Which of 16 crystals of space group P4/mmm has a maximum instantaneous d-shell moment of 1.60 μB, to within 0.05 μB? To answer this, candidates are calculated one after another with PBEsol+DMFT, using w2dynamics 1.1.5 on the bands of Quantum ESPRESSO 7.5. All calculations start from structures that had previously been relaxed with r2SCAN. DMFT describes the paramagnet at 600 K. Earlier calculations give the following values of the maximum lasting d-shell moment for the candidates.

| candidate | max. lasting moment of a d shell (μB) |
|---|---|
| MnNi6Sn | 3.48 |
| Al3CuRu2 | 0.04 |
| CaNiO2 | 1.76 |
| Rh2WMo | 0.05 |
| NiPt3Si4Ge4 | 0.03 |
| InAu2Pd | 0.01 |
| ZrTiN2 | 0.14 |
| MnAl2 | 1.29 |
| MgNbPt2 | 0.10 |
| RuSi2 | 0.05 |
| MgCuO2 | 0.92 |
| Ru4SiGe | 0.23 |
| TiNbAl6 | 0.19 |
| InNi2Au | 0.09 |
| VIr | 0.32 |
| TiAl2Pt | 0.16 |

The choice among the candidates draws on earlier results for crystals of space group P4/mmm, in which those with a larger maximum lasting d-shell moment mostly also have a larger maximum instantaneous d-shell moment.

1. The search started from RuSi2, for which the calculated maximum instantaneous d-shell moment is 1.39 μB.
2. Since the value falls short of the target, the next candidate was chosen with a larger maximum lasting d-shell moment. This is VIr, at 0.32 μB, and the result was 1.87 μB.
3. From a linear estimate through the last two points, a maximum lasting d-shell moment of about 0.17 μB is expected to meet the target. TiAl2Pt, with 0.16 μB, lies closest, and it gave 1.63 μB.

This crystal is therefore the one sought, and the search is concluded after three runs.